# Finding the pressure that gives GaCo (CsCl type) a desired density

At which pressure does the density of GaCo (CsCl type) come to 9.41 g/cm³, within 0.04 g/cm³? We settle this by calculations with CHGNet 0.3.0 in the chgnet package. Calculations are available only at the following settings: 0, 5, 10, 15 and 20 GPa.

Starting at 20 GPa, the result is 9.74 g/cm³. With the result too high, we can rely on a simple physical fact: pressure raises the density. The setting that this suggests next is 10 GPa, and it gives 9.39 g/cm³. This is close enough to 9.41 g/cm³ to end the search, which took two runs in total.